### How to pick, from crystals that contain germanium, a crystal with a given band gap

This search asks which of 14 crystals that contain germanium reaches a band gap of 6.5 eV, with a tolerance of 0.2 eV. The calculations use G0W0@PBE in VASP 6.6.1 and treat the candidates one by one. It is important to know that the atomic positions and cell shapes came from an earlier relaxation with PBEsol. To guide the search, we use the mean atomic mass, which is already known for every candidate and is listed in the following table.

<table>
<tr><th>candidate</th><th>structure</th><th>mean atomic mass (u)</th></tr>
<tr><td>SiGeO4</td><td>I-4</td><td>27.45</td></tr>
<tr><td>SiGe2SnO8</td><td>C2</td><td>35.00</td></tr>
<tr><td>Si3GeO8</td><td>Cmmm</td><td>23.74</td></tr>
<tr><td>Ti4Ni4SiGe3</td><td>P-43m</td><td>56.02</td></tr>
<tr><td>ZrTiGe2O6</td><td>Fm-3m</td><td>38.03</td></tr>
<tr><td>GeS2</td><td>I-42d</td><td>45.58</td></tr>
<tr><td>ZrGeO4</td><td>I4_1/a</td><td>37.98</td></tr>
<tr><td>In2SiGeO7</td><td>Cm</td><td>40.21</td></tr>
<tr><td>TiGeN2O</td><td>Cc</td><td>32.90</td></tr>
<tr><td>ScInSiGeO7</td><td>P1</td><td>33.86</td></tr>
<tr><td>GeC</td><td>zinc blende</td><td>42.32</td></tr>
<tr><td>Zr2SiGeO8</td><td>I-4</td><td>34.26</td></tr>
<tr><td>SrSiGePbO6</td><td>Pmmm</td><td>49.15</td></tr>
<tr><td>HfNiGe</td><td>half-Heusler</td><td>103.27</td></tr>
</table>

A helpful pattern comes from earlier results for crystals that contain germanium: when the mean atomic mass is higher, the band gap is mostly smaller. We use this to decide where to look.

To get started, we calculate SrSiGePbO6 and obtain 2.4 eV. That falls short of the target, so we move to a lower mean atomic mass and calculate Si3GeO8 (23.74 u). The result is 6.6 eV. That is close enough to 6.5 eV, which makes this crystal the one we wanted. We needed two runs to find it.